This section follows a search for the strain along [010] under uniaxial stress that brings the band gap of AlGa2As3 (Imm2) to 0.768 eV, with a tolerance of 0.010 eV, based on PBE+D4 runs in VASP. Runs are available at 0, +1, +2 and +3 % and at no other settings, which means the setting in question can only be one of these.

Starting at 0 %, the calculation gives 0.961 eV.

The first run sat at one end of the available settings, and its value came out too high. That left settings on one side only, so the search moved to +1 %, which gave 0.902 eV.

Drawing a straight line through the two most recent points puts the target at roughly +3.3 %, and the run at +3 %, the nearest available setting, yields 0.767 eV.

That is close enough to 0.768 eV to fall within the tolerance, and no further runs were needed.